I had 13 films that contain scandium and wanted one with a band gap of 1.482 eV, give or take 0.100 eV. Using PBEsol in Quantum ESPRESSO 7.5, I calculated the band gap for one candidate after another. I started from earlier calculations, which provide the mean nearest-neighbour distance of every candidate, as listed below.

<table>
<tr><th>candidate</th><th>crystal structure</th><th>film</th><th>mean nearest-neighbour distance (Å)</th></tr>
<tr><td>ScGaN2(11-20)</td><td>P3m1</td><td>6.7 Å</td><td>1.93</td></tr>
<tr><td>La2Sc(10-10)</td><td>–</td><td>10 Å, Sc at the surface</td><td>3.37</td></tr>
<tr><td>ScAlGaN3(010)</td><td>Imm2</td><td>6.5 Å</td><td>2.07</td></tr>
<tr><td>Sc3AlN4(010)</td><td>C2/m</td><td>7.7 Å</td><td>2.03</td></tr>
<tr><td>Sc2GaN3(10-10)</td><td>P-3m1</td><td>5.4 Å</td><td>1.96</td></tr>
<tr><td>Sc2AlGa3N6(10-10)</td><td>P31m</td><td>9.9 Å</td><td>1.92</td></tr>
<tr><td>Sc2O3(100)</td><td>C2/m</td><td>17.2 Å</td><td>2.05</td></tr>
<tr><td>ScInN2(110)</td><td>P4/mmm</td><td>6.8 Å</td><td>2.22</td></tr>
<tr><td>ScGaInN3(11-20)</td><td>P3m1</td><td>4.8 Å</td><td>2.07</td></tr>
<tr><td>ScAuO2(10-10)</td><td>P6_3/mmc</td><td>5.6 Å</td><td>2.01</td></tr>
<tr><td>Sc2GeTe4(100)</td><td>I-4m2</td><td>14.6 Å</td><td>2.80</td></tr>
<tr><td>Sc2InN3(001)</td><td>Immm</td><td>4.8 Å</td><td>2.23</td></tr>
<tr><td>ScAl5N6(010)</td><td>C2/m</td><td>13.2 Å</td><td>1.98</td></tr>
</table>

Earlier results offer a useful hint for films that contain scandium. Those with a larger mean nearest-neighbour distance mostly have a smaller band gap, so I chose with that in mind.

The first candidate is ScAuO2(10-10), and its band gap comes out as 2.378 eV.

The result is above the target, so I picked Sc2InN3(001), whose mean nearest-neighbour distance is larger at 2.23 Å. It gives 0.000 eV.

The result is below the target, so I picked Sc3AlN4(010), whose mean nearest-neighbour distance is smaller at 2.03 Å. It gives 0.578 eV.

After three runs, the search ends without a match. Going by the results so far and the rule I used to steer the search, the crystal I was after should have a mean nearest-neighbour distance between 2.01 Å and 2.03 Å. Yet none of the candidates I had not tried falls in that range. The closest I came was ScAuO2(10-10), at 2.378 eV.